### Searching among crystals of space group Cmmm for a given density of states near the Fermi level

The question was which of 14 crystals of space group Cmmm would reach a density of states near the Fermi level of 1.5 states/eV per atom, to within 0.1 states/eV per atom. To answer it, the density of states near the Fermi level was calculated for one candidate after another with LDA, using GPAW. The crystal structures used here had been relaxed beforehand with PBEsol. The following table lists the candidates with their mean atomic mass, which did not need to be calculated.

\begin{tabular}{lr}
\hline
candidate & mean atomic mass (u) \\
\hline
WMo3 & 117.9 \\
HfTiSe4 & 90.4 \\
MgMn2B2 & 31.2 \\
CaCd2S3 & 60.2 \\
HfSnS4 & 70.9 \\
ZrTi2NbSi4 & 49.0 \\
NbVSe4 & 76.6 \\
TaAlCo & 89.0 \\
TiMo & 71.9 \\
AgIr & 150.0 \\
AlAg & 67.4 \\
NbTeO & 78.8 \\
AuPd3 & 129.1 \\
HfTa3 & 180.3 \\
\hline
\end{tabular}

The choice was guided by earlier results for crystals of space group Cmmm, in which a higher mean atomic mass was mostly found together with a higher density of states near the Fermi level.

The first calculation was for HfSnS4, and the result was 0.1 states/eV per atom.

Because the result was too low, the search turned to a higher mean atomic mass. HfTa3, with a mean atomic mass of 180.3 u, gave 1.5 states/eV per atom.

This identified the crystal that had been sought, so no more candidates were checked.